Target: a formation energy of −0.5057 eV/atom, within 0.0400 eV/atom, among 10 crystals of space group Amm2 that contain sulfur. Candidates were calculated one by one with PBE in GPAW.

The table lists the known mean atomic mass of every candidate.

| candidate | mean atomic mass (u) |
|---|---|
| Ga4Tl4Te6SeS | 123 |
| Ga4Tl4TeSe6S | 108 |
| Ag4SeS | 90 |
| Au4SeS | 150 |
| Cd2SeSO8 | 39 |
| Zr3HfS8 | 59 |
| Ga2In6Te7S | 110 |
| Cu4SeS | 61 |
| Cd3CoS4 | 66 |
| ZrGeS3O | 46 |

Among earlier results for crystals of space group Amm2 that contain sulfur, those with a higher mean atomic mass mostly have a higher formation energy, which guides the choice here. The first candidate is Ga4Tl4Te6SeS, with a formation energy of −0.4127 eV/atom. Above the target, hence a lower mean atomic mass: Ga2In6Te7S, with 110 u, gives −0.3051 eV/atom. For Ga2In6Te7S the value went the wrong way despite the rule of thumb, which shows that the mean atomic mass does not decide everything. We carried on. Since the last result is too high, the next candidate has a lower mean atomic mass: Ag4SeS, at 90 u, giving −0.0630 eV/atom. With Ag4SeS the result drifted away from the target, against expectation from the mean atomic mass. So the mean atomic mass is not all that counts, and we went on. A crystal with a lower mean atomic mass was needed after this high value, and Zr3HfS8, at 59 u, was calculated, giving −1.3486 eV/atom. Linearly, the target should lie at a mean atomic mass of about 79 u. The nearest remaining crystal is Cd3CoS4 (66 u), which gives −0.4843 eV/atom. This crystal matches the target of −0.5057 eV/atom, and the search stops.